**Mg4Te3Se (P3m1): determination of the biaxial strain in the (0001) plane required for a specified mean nearest-neighbour distance**

We require the biaxial strain in the (0001) plane that brings the mean nearest-neighbour distance of Mg4Te3Se (P3m1) to 2.736 Å (tolerance 0.001 Å). Runs were made with UPET 0.3.1 at the PET-OMat-S level. The settings that can be calculated are -0.75, 0, +0.75 and +1.5 %. Values in between cannot be run.

We began at 0 %, which gives 2.729 Å. The value so far is too low. Since stretching a crystal usually moves its atoms apart, the next setting is +1.5 %, on the side this indicates. It gives 2.744 Å. A straight line through the last two runs suggests +0.70 %. The nearest setting that can be used is +0.75 %, giving 2.736 Å. This meets the target of 2.736 Å within tolerance. The search is complete after three runs.